The question is which of 8 crystals of the CsCl type that contain copper has a Fermi velocity of 3.174 ×10⁵ m/s, within 0.100 ×10⁵ m/s. The Fermi velocity is calculated for one candidate at a time with LDA in VASP. For reference, volume per atom is listed below for all candidates, taken from calculations made earlier.

\begin{tabular}{lr}
\hline
candidate & volume per atom (Å³) \\
\hline
HfCu & 15.76 \\
TiCu & 13.58 \\
CuRu & 12.12 \\
ScCu & 15.99 \\
NiCu & 10.49 \\
ZrCu & 16.33 \\
YCu & 19.44 \\
NbCu & 14.51 \\
\hline
\end{tabular}

Earlier results for crystals of the CsCl type that contain copper show that those with a larger volume per atom mostly have a higher Fermi velocity. This was used to guide the choice of candidates.

The first candidate is HfCu, for which 2.823 ×10⁵ m/s is obtained. The result is below the target. ZrCu, whose volume per atom is larger (16.33 Å³), is calculated next, and 3.215 ×10⁵ m/s is obtained. With this, the sought crystal is found, and no further candidates were calculated.